Among 12 crystals that contain aluminium, the aim was to find one with a bulk modulus of 61 GPa, within 5 GPa. Each candidate was calculated separately with PET-MAD-S 1.6 in UPET. The table below lists the formation energy of each candidate, taken from earlier calculations.

\begin{tabular}{lrr}
\hline
candidate & structure & formation energy (eV/atom) \\
\hline
Al2GaBSb4 & Cm & -0.01 \\
BaAl4Si3 & P4/mmm & -0.15 \\
Al7Sb5As2 & R3m & -0.33 \\
Al3GaB2P6 & Cm & -0.41 \\
AlCuAgPt & Pmmm & -0.38 \\
AlGaAsN & Pc & -0.43 \\
AlGa3Bi3P & Cm & -0.08 \\
YAl2GaN4 & P-42m & -1.23 \\
Al2In2SeS5 & C2 & -0.92 \\
AlGa2In4As7 & C2 & -0.42 \\
Nb2AlN3 & C2/m & -1.20 \\
Ti2AlAg & P3m1 & -0.05 \\
\hline
\end{tabular}

Since earlier results for crystals that contain aluminium mostly paired a higher formation energy with a lower bulk modulus, this was used to decide which candidate to try. The first calculation was for Nb2AlN3, and the result was 269 GPa. Because the result was too high, the search turned to a higher formation energy. Ti2AlAg, with a formation energy of −0.05 eV/atom, gave 91 GPa. The value was too high. The next candidate therefore had a higher formation energy: Al2GaBSb4, with −0.01 eV/atom, which gave 60 GPa. This was the crystal that was being looked for, so the search ended.